For TaC (rock salt), we look for the share of Ta replaced by V that brings the lattice parameter a to 4.396 Å, to within 0.020 Å, using HSE06 calculations in the unnamed code. The available settings are limited to 0, 25, 50, 75 and 100 %.

At 100 %, the first result is 4.109 Å. Run one used an extreme setting, and its value was too low. That leaves settings on one side only, and 50 % comes next, giving 4.310 Å.

Using a straight line through the two latest runs, the estimate is about 29 %. The nearest setting available is 25 %. Result: 4.386 Å. Close enough to 4.396 Å, so no further runs are needed.